The question is which of 12 films that contain indium reaches an electron affinity of 4.07 eV to within 0.04 eV. Candidates are calculated one after another with PBEsol in VASP 6.6.1. The table below lists the band gap of each candidate, taken from earlier calculations.

```
candidate           crystal structure                     film  band gap (eV)
In3BiSb2(10-10)                     –  12 Å, Bi at the surface            0.4
Al2In3As2P3(11-20)                R3m                    6.1 Å            0.5
ScInCu2O4(010)                   C2/m                    4.9 Å            0.7
InAlN2(11-20)                     R3m                    6.6 Å            1.0
GaInN2(010)                        Cm                    5.0 Å            0.6
InN(11-20)                   wurtzite                    7.1 Å            0.5
GaInAs2(010)                       Cm                    4.1 Å            1.5
Ga3InAs2P2(010)                    Cm                    8.0 Å            1.1
GaIn4As2P3(11-20)                 R3m                    4.2 Å            1.7
In2PN(11-20)                      R3m                    5.7 Å            0.4
ZnIn4P4S(11-20)                   R3m                    6.2 Å            0.6
In5As4P(11-20)                    R3m                    8.6 Å            0.9
```

Among films that contain indium, earlier calculations indicate that a larger band gap usually goes with a smaller electron affinity, and the search is guided accordingly. First to be calculated is ZnIn4P4S(11-20), with 4.64 eV. This is too high, so a crystal with a larger band gap is taken next: Ga3InAs2P2(010), with 1.1 eV. It gives 4.08 eV. The result matches the target of 4.07 eV, so this crystal is the one looked for, found after two runs.